# Determination of the pressure that yields a target volume per atom in Y2ScAsN4 (Pmm2)

The question addressed here is at which pressure the volume per atom of Y2ScAsN4 (Pmm2) reaches 15.401 Å³, within 0.090 Å³. It is answered by PBE calculations in CP2K. Only the settings 0, 2, 4 and 8 GPa are accessible to the calculations.

The search begins at 0 GPa, where the value is 15.671 Å³. The current value is too high. It is known that pressure lowers the volume per atom. The search therefore moves to 2 GPa, which yields 15.436 Å³. The target, 15.401 Å³, is thus reached within the tolerance after two runs.